## Target volume per atom of MnGa4FeO8 (F-43m): determination of the pressure

Target: a volume per atom of 10.685 Å³ for MnGa4FeO8 (F-43m), within 0.030 Å³, set by pressure. Runs use MACE-MPA-0 in MACE. Runs can be performed at 0, 3, 6 and 9 GPa and at no other setting.

A first run at 0 GPa yields 11.238 Å³. So far the value is too high, and pressure lowers the volume per atom. This points to 3 GPa, which gives 11.033 Å³. The last two runs, joined by a straight line, reach the target at about 8.1 GPa. The run at 9 GPa, the nearest setting, yields 10.686 Å³. The result is within the tolerance, so the search stops here, after three runs.

The table lists every run above in the order in which it was made.

```
pressure (GPa)  volume per atom (Å³)
0                             11.238
3                             11.033
9                             10.686
```